At which biaxial strain in the (001) plane does the density of Ba2Sr2RuMoO8 (Amm2) reach 6.359 g/cm³, to within 0.020 g/cm³? We answer this with PBE calculations in the unnamed code. The set of possible settings is limited to -2, -1, 0, +1 and +2 %.

At 0 %, the first result is 6.187 g/cm³. Our value is too low. It is known that stretching a crystal usually lowers its density. Following that, we try -1 % and obtain 6.270 g/cm³.

A straight line through the last two runs reaches the target at about -2.1 %. The nearest available setting is -2 %, which gives 6.354 g/cm³. That is close enough to the target of 6.359 g/cm³, and the search stops.

All of the runs mentioned so far are collected below in the order they were made.

```
strain (%)  density (g/cm³)
0                     6.187
-1                    6.270
-2                    6.354
```